# Which of the crystals of space group Pnma has the volume per atom we want

Our task is to find, among 16 crystals of space group Pnma, a crystal with a volume per atom of 8.3 Å³, within 0.8 Å³. Each candidate gets its own WC calculation in SIESTA 5.4.2. Here is the mean atomic mass for all the candidates, known before we begin:

```
candidate  mean atomic mass (u)
SnS                       75.38
AgAsS                     71.62
CoWP                      91.25
NaTi2O4                   26.10
PbF2                      81.73
CaF2                      26.02
CuAsS                     56.84
CaTiO3                    27.19
PbCO3                     53.44
MgH2                       8.77
NiGe                      65.66
Ni2Ge                     63.34
PbBr2                    122.34
PdSi                      67.25
PbI2                     153.67
Pt2Si                    139.41
```

For crystals of space group Pnma, earlier results tell us something useful: when the mean atomic mass is higher, the volume per atom is mostly larger too. So we let the mean atomic mass steer the search.

Our first calculation, for PbI2, gives a volume per atom of 36.7 Å³. Since we're above the target, we try MgH2, with its lower mean atomic mass of 8.77 u. It gives 8.2 Å³. Here we find it: this is the crystal we are after.